**Search of crystals that contain platinum for a target density of states near the Fermi level**

Which of 12 crystals that contain platinum has a density of states near the Fermi level of 0.70 states/eV per atom within 0.03 states/eV per atom? Candidates are calculated one at a time with revPBE in GPAW. Structures: relaxed in advance with r2SCAN, not with the method used for these values. The mean atomic mass of each candidate is already known and is listed below.

```
candidate,structure,mean atomic mass (u)
BaPt5,P6/mmm,185.5
PdPtSiGe,Pmc2_1,100.6
Pt2IN,P-4m2,132.8
PtIrRuW,Pmm2,168.1
NbPtIrMo5,Pmm2,120.0
NbPtIrW,Pmm2,166.0
NbPtIrW5,Pmm2,174.9
Pt6Si2Ge,P-6,144.4
ZrPt3Si2Ge2,Pm,109.7
TaPtIrW,Pmm2,188.0
PtIrWMo,Pmm2,166.8
PdPt3Si2Ge2,Pm,111.6
```

Guide for crystals that contain platinum: a higher mean atomic mass mostly means a higher density of states near the Fermi level, according to earlier results. The first candidate is Pt2IN, with a density of states near the Fermi level of 0.47 states/eV per atom. Since the value falls short of the target, NbPtIrW is chosen next for its higher mean atomic mass of 166.0 u. Result: 0.69 states/eV per atom. NbPtIrW meets the target with 0.69 states/eV per atom, after two runs.